**Finding the share of Rb replaced by Cs that gives RbH (rock salt) a chosen mean nearest-neighbour distance**

The aim here is a mean nearest-neighbour distance of 3.11 Å for RbH (rock salt), to within 0.01 Å, by adjusting the share of Rb replaced by Cs. Each trial is a calculation with r2SCAN in the unnamed plane-wave code. The calculations can only be carried out at a fixed set of settings, namely 0, 25, 50, 75 and 100 %.

A first calculation at 100 % yields 3.19 Å. The first run already used a setting at one end of the available range, and its result came out too high. That leaves only settings on one side to try, so the next run uses 50 %. It gives 3.11 Å. With this, the target of 3.11 Å is met within the tolerance, and no further runs are needed.